# Searching crystals that contain oxygen for a chosen maximum zone-centre phonon frequency without LO shift

Here the question is which of 12 crystals that contain oxygen reaches a maximum zone-centre phonon frequency without LO shift of 793.94 cm⁻¹, within 20.00 cm⁻¹. The candidates are calculated with MACE-MPA-0 in MACE, one at a time. Each candidate's mean nearest-neighbour distance has been calculated before, and the values are summarised below.

```
candidate,mean nearest-neighbour distance (Å)
Cr2CoAuO4 (C2/m),2.0006
SiGe2SnO8 (C2),1.7262
Ba3Nb2SnO9 (P4/mmm),2.2529
CaCO3 (R3m),1.5142
YScTa2O8 (C2),1.9689
LaScRu2O6 (R3),2.1026
TaNbAl2O8 (P2),1.9183
Ti4O (Pm-3m),2.2231
La3Ti2RuO9 (P4/mmm),2.1129
BaCaSn2O6 (P4mm),2.1830
ZrHf2NbO8 (P2),2.0701
NbGaPb2O6 (P4/mmm),2.1481
```

Among crystals that contain oxygen, earlier results show a general pattern: where the mean nearest-neighbour distance is larger, the maximum zone-centre phonon frequency without LO shift is mostly lower. This helps guide the search.

Our first choice is NbGaPb2O6, and its maximum zone-centre phonon frequency without LO shift turns out to be 672.31 cm⁻¹. That is too low, so the next candidate should have a smaller mean nearest-neighbour distance: ZrHf2NbO8, at 2.0701 Å. It gives 637.43 cm⁻¹. Here the result for ZrHf2NbO8 went the wrong way, against what the rule of thumb suggests. The mean nearest-neighbour distance is therefore not all that counts. We continue with the search. As the value falls short of the target, a crystal with a smaller mean nearest-neighbour distance is chosen next. This is YScTa2O8, at 1.9689 Å, and the result is 784.05 cm⁻¹. Since the result lies within the tolerance of the target, this is the crystal we were searching for.